I look among 8 crystals that contain lead for one with a maximum zone-centre phonon frequency without LO shift of 143 cm⁻¹, within 6 cm⁻¹. Each candidate is calculated separately with PET-OMat-S in UPET 0.3.1.

For each candidate, the volume per atom is known from earlier work, and I collect the values in the following table.

```
candidate     structure  volume per atom (Å³)
HgPb4Te4Se          R3m                 33.43
Fe2CoPb           F-43m                 14.16
Ba3Mn4PbO12       P-3m1                 13.21
SiGe2Pb3           P3m1                 32.62
CaPb3        Cu3Au type                 30.65
HgPbSe2          I4/mcm                 26.24
Li2MgGe2Pb          R3m                 22.45
ZrCuPb2          P4/nmm                 22.11
```

I choose the candidates using a trend from earlier results: among crystals that contain lead, the maximum zone-centre phonon frequency without LO shift is mostly lower where the volume per atom is larger.

My first calculation is for HgPbSe2, which gives 172 cm⁻¹. Since the value is too high, I move to CaPb3, whose volume per atom is larger at 30.65 Å³. The result is 142 cm⁻¹. With this result I have found the crystal I was looking for.